The task is to find the biaxial strain in the (001) plane at which InP (zinc blende) has a minimum direct gap of 1.348 eV, within 0.006 eV. The runs use HSE06@PBE in GPAW. The crystal structures were relaxed beforehand with a different method, PBEsol. Runs can be made only at -0.75, 0, +0.75 and +1.5 %. Settings in between cannot be run.

First run: +1.5 %, giving 1.146 eV. The first run used a setting at one end of the range. Its result was too low. Only settings on one side remain. The next run uses 0 % and gives 1.332 eV. Not far enough yet. Continuing in the same direction, the run at -0.75 % gives 1.346 eV. The tolerance is met. The search stops here.

The following table gives each run in the order it was made.

```
strain (%)  minimum direct gap (eV)
1.5                           1.146
0                             1.332
-0.75                         1.346
```